### Searching over the share of Cu replaced by Ag for a wanted lattice parameter c of CuRu (R-3m)

The lattice parameter c of CuRu (R-3m) depends on the share of Cu replaced by Ag. We look for the share of Cu replaced by Ag that gives 13.37 Å, within 0.06 Å. For this we run PBEsol calculations in VASP 6.6.1. Only a fixed set of settings is available. These are 0, 25, 50, 75 and 100 %.

At 25 %, the first run gives 13.18 Å. The value falls short of the target. A second run is needed to see the trend. At 0 % we get 12.80 Å. The last step went the wrong way. So the next run is at 50 %, on the other side. It gives 13.49 Å. The search ends without a match. The results for 25 % and 50 % lie on either side of 13.37 Å. Both miss the tolerance. We report 50 %, with 13.49 Å, as the closest. Between the two results, a straight line reaches 13.37 Å at about 40 %.